Which of these 13 crystals of space group P3m1 has a shear modulus of 58.25 GPa, within 5.00 GPa? We find out by calculating one candidate after another with MACE-MPA-0 in MACE 0.3.16.

From earlier calculations, the mean nearest-neighbour distance of each candidate is already known:

<table>
<tr><th>candidate</th><th>mean nearest-neighbour distance (Å)</th></tr>
<tr><td>GaAlP2</td><td>2.385</td></tr>
<tr><td>ZrHf2TaN4</td><td>2.244</td></tr>
<tr><td>Fe2NiMo2Si4</td><td>2.338</td></tr>
<tr><td>Si7SnC8</td><td>1.911</td></tr>
<tr><td>Mn3CdSe4</td><td>2.596</td></tr>
<tr><td>ZnCd2CuO4</td><td>2.068</td></tr>
<tr><td>NiRu2SiGe2</td><td>2.501</td></tr>
<tr><td>TiNb3SiC3</td><td>2.255</td></tr>
<tr><td>PdIrRuSi6</td><td>2.454</td></tr>
<tr><td>TaNb4CN4</td><td>2.228</td></tr>
<tr><td>TiCo6Si3Ge3</td><td>2.392</td></tr>
<tr><td>TaVMo</td><td>2.706</td></tr>
<tr><td>ScGa4InN6</td><td>1.988</td></tr>
</table>

Earlier results on crystals of space group P3m1 link the two properties. Where the mean nearest-neighbour distance is larger, the shear modulus is mostly lower, and this guides which candidate to try. The first run, for ZrHf2TaN4, gives 152.42 GPa. Above target. Next is TaVMo, with a larger mean nearest-neighbour distance of 2.706 Å. Result: 61.56 GPa. This is the crystal that was sought, with a value matching 58.25 GPa.